### Finding the strain along [001] under uniaxial stress at which La2LuYO6 (Pm) reaches a target mean nearest-neighbour distance

The mean nearest-neighbour distance of La2LuYO6 (Pm) depends on the strain along [001] under uniaxial stress. Runs with MACE-MPA-0+D3(BJ) in MACE are used to find where it comes to 2.2651 Å, within 0.0010 Å. Runs can only be done at -3, -2, -1 and 0 %. Nothing in between is available.

A first run at 0 % gives a value of 2.2746 Å.

The value so far is too high. Since stretching a crystal usually moves its atoms apart, the next run moves to −1 %, which gives 2.2646 Å.

This meets the tolerance, which ends the search after two runs.

Interpolation puts the setting for exactly 2.2651 Å at roughly −0.95 %.